This section looks for the biaxial strain in the (11-20) plane that gives HgTe (P3_221) an in-plane stress of -1.069 GPa, within 0.100 GPa. All runs use optB88-vdW in VASP. Calculations are available only at -2, -1, +1 and +2 %.

A first calculation at +1 % yields 0.456 GPa. A result that is too high calls for a change of setting. The change is chosen because more stretching needs more tensile stress. -1 % is taken next. It yields -0.504 GPa. A straight line through the last two runs reaches the target at about -2.2 %. The nearest available setting is -2 %. It gives -1.046 GPa. This value is close enough to the target. The search is complete.